Calculations with PBEsol, performed in VASP 6.6.1, are used to find the biaxial strain in the (0001) plane that brings the mean nearest-neighbour distance of Zr3Ta4C7 (R3m) to 2.2369 Å within 0.0020 Å. The set of settings for which runs are possible is limited to -4.5, -3, -1.5 and 0 %.

A first run at 0 % gives 2.2518 Å.
Because stretching a crystal usually moves its atoms apart, and the current value is too high, the search was moved to −1.5 %. There, 2.2363 Å was obtained.
This result meets the target within the tolerance. The search was accordingly concluded, two runs having been made in all.
The setting that would give exactly 2.2369 Å is estimated by interpolation to be about −1.44 %.